Which of 8 crystals that contain zinc comes to a Fermi velocity of 4.942 ×10⁵ m/s, give or take 0.200 ×10⁵ m/s? To find out, PBEsol calculations in CP2K 2026.2 are run for one candidate at a time. The geometries are taken from an earlier relaxation carried out with PBE.

The candidates are listed below together with their known mean atomic mass.

| candidate | mean atomic mass (u) |
|---|---|
| MgZnSe2 (P4/mmm) | 61.91 |
| TiZnNiCu (P4mm) | 58.87 |
| Mn2ZnNi (P4/mmm) | 58.49 |
| ZnCuSeS (P3m1) | 59.99 |
| ZnAgPt2 (P4/mmm) | 140.85 |
| ZnNi2Cu (Heusler) | 61.58 |
| ZnPtSn2 (P-3m1) | 124.47 |
| Zn2NiPd (P4/mmm) | 73.97 |

Among crystals that contain zinc, a higher mean atomic mass has generally gone together with a higher Fermi velocity in earlier results, which helps to decide which candidate to try.

The first candidate is ZnNi2Cu, with a calculated Fermi velocity of 5.423 ×10⁵ m/s. The value is too high, which points to a lower mean atomic mass. The next choice, TiZnNiCu at 58.87 u, yields 3.108 ×10⁵ m/s. As the result is too low, the search moves to a higher mean atomic mass and takes ZnCuSeS (59.99 u), which comes out at 3.979 ×10⁵ m/s. The search ends here without a match. Taken together, the results so far and the rule that guided the search place the mean atomic mass of the wanted crystal between 59.99 u and 61.58 u, yet none of the untried candidates falls in that range. The closest value found was that of ZnNi2Cu, at 5.423 ×10⁵ m/s.